Our question concerns SnSe2 (single layer): what biaxial strain in its plane brings its band gap to 0.94 eV, give or take 0.01 eV? To find out, we run PBEsol calculations in GPAW 26.7.0. The set of possible settings is fixed: runs can be made at 0, +1.5, +3 and +6 %, but not at any other value.

Our first run is at +1.5 %, and it comes out at 0.81 eV. That is below the target, but one point is not enough to know in which direction to move. A second run at 0 % gives 0.75 eV.

If we draw a straight line through the two most recent results, it meets the target near +4.7 %. We therefore run at +6 %, the closest setting we can use, and get 0.94 eV. This lies within the tolerance of the target, so the search ends here.